**Picking a crystal by maximum atomic spin moment from films that contain nickel**

Aim: find which of 9 films that contain nickel reaches a maximum atomic spin moment of 0.80 μB, give or take 0.10 μB. Method PBE, program VASP, one crystal at a time. For each candidate the density of states near the Fermi level is already known from earlier calculations, as follows.

| candidate | crystal structure | film | DOS within 0.2 eV of the Fermi level (states/eV per atom) |
|---|---|---|---|
| Ni2Au(100) | C2/m | 19.6 Å | 1.496 |
| LiMnNi(110) | – | 8 Å, Li at the surface | 0.706 |
| Fe2Co2NiPt(110) | P4/mmm | 4.1 Å | 0.754 |
| Fe4Ni(100) | C2/m | 17.5 Å | 0.971 |
| Ni3Pd2(001) | C2/m | 16.4 Å | 1.593 |
| Ni2CuIr(110) | Pmmm | 4.2 Å | 1.445 |
| Ni5Pd2(110) | – | 9 Å, Pd at the surface | 1.630 |
| FeNiB2(100) | I-4m2 | 5.9 Å | 0.574 |
| Mn2Fe5Ni7(001) | – | 9 Å, Mn at the surface | 1.031 |

For films that contain nickel, earlier results suggest that the maximum atomic spin moment is mostly smaller where the density of states near the Fermi level is higher. I pick candidates on that basis. For FeNiB2(100), the first candidate, the maximum atomic spin moment is 1.83 μB. That is above the target. I move to a higher density of states near the Fermi level and take Fe4Ni(100) (0.971 states/eV per atom), which gives 2.84 μB. For Fe4Ni(100) the value went the wrong way despite its density of states near the Fermi level, so the rule of thumb does not hold every time. The search continues. Since the value is too high, I pick Ni3Pd2(001), whose density of states near the Fermi level is higher at 1.593 states/eV per atom. Result: 0.87 μB. That is the one. I stop here.